Using PET-OMAD-S in UPET, we searched among 15 films with (111) faces for one whose surface energy is 0.61 J/m², allowing a deviation of 0.10 J/m², and calculated the candidates one by one.

The table below lists the mean nearest-neighbour distance of the candidates, taken from calculations carried out earlier.

```
candidate   crystal structure    film  mean nearest-neighbour distance (Å)
Ti3Au(111)         Cu3Au type   9.3 Å                                2.810
YGa3(111)          Cu3Au type   9.7 Å                                2.893
W(111)                    bcc   3.6 Å                                2.486
Ta(111)                   bcc   6.6 Å                                2.696
Cu3Au(111)         Cu3Au type   8.6 Å                                2.579
In(111)                   fcc  10.7 Å                                3.259
Ti3Sn(111)         Cu3Au type   7.2 Å                                2.827
Au(111)                   fcc   4.7 Å                                2.883
HfAl3(111)         Cu3Au type  21.1 Å                                2.834
HgPt3(111)         Cu3Au type  11.5 Å                                2.775
CaCl2(111)           fluorite  15.3 Å                                2.860
Al3Ag(111)         Cu3Au type   7.0 Å                                2.838
Mg3Sn(111)         Cu3Au type   7.7 Å                                3.106
Cu2O(111)               Pn-3m   7.4 Å                                1.827
Cu3Pt(111)         Cu3Au type   4.3 Å                                2.526
```

For films with (111) faces, previous results indicate that the surface energy tends to be lower where the mean nearest-neighbour distance is larger, and the choice of the next candidate followed this trend.

Our starting point was In(111), for which the calculation gave 0.39 J/m².

With the value below the target, we moved to YGa3(111), whose mean nearest-neighbour distance of 2.893 Å is smaller, and found 0.96 J/m².

A linear estimate from the latest two points places the target at a mean nearest-neighbour distance of about 3.118 Å, and Mg3Sn(111), whose mean nearest-neighbour distance of 3.106 Å is closest among those left, gave 0.57 J/m².

The search therefore stopped with this crystal as the one being looked for.